Calculations with G0W0@PBE, performed in VASP 6.6.1, are used to find the biaxial strain in the (010) plane that brings the minimum direct gap of TiGeO4 (Cmmm) to 2.921 eV within 0.007 eV. All calculations were performed on structures previously relaxed with PBEsol. The set of settings for which runs are possible is limited to -0.5, 0, +0.5 and +1 %.

A first run at 0 % gives 2.883 eV. A second run is required because the first value lies below the target and a single point does not indicate the direction. At +1 %, 2.779 eV is obtained. A linear estimate from the last two runs places the target at about -0.37 %. The calculation is therefore performed at -0.5 %, the closest available setting, and yields 2.925 eV. The result therefore agrees with the target of 2.921 eV within the tolerance, so no further runs were made. In total, three runs were required.